**Finding the biaxial strain in the (0001) plane that gives WMo3Se4S4 (P3m1) a target density**

At what biaxial strain in the (0001) plane does the density of WMo3Se4S4 (P3m1) come to 6.69 g/cm³, within 0.02 g/cm³? To find out, we ran PET-OMat-S+D3(BJ) calculations in UPET 0.3.1 at several settings. Only the settings -2.4, -1.2, 0, +1.2 and +2.4 % are available for runs, so the search is limited to these.

The search begins at 0 %, where the value is 6.80 g/cm³. Our current value is too high. Physics points the way here: stretching a crystal usually lowers its density. Following that, we moved to +2.4 % and obtained 6.56 g/cm³.

The linear estimate from the last two runs is about +1.1 %. The closest setting we can use is +1.2 %, which yields 6.68 g/cm³. The result is within the tolerance, which completes the search after three runs.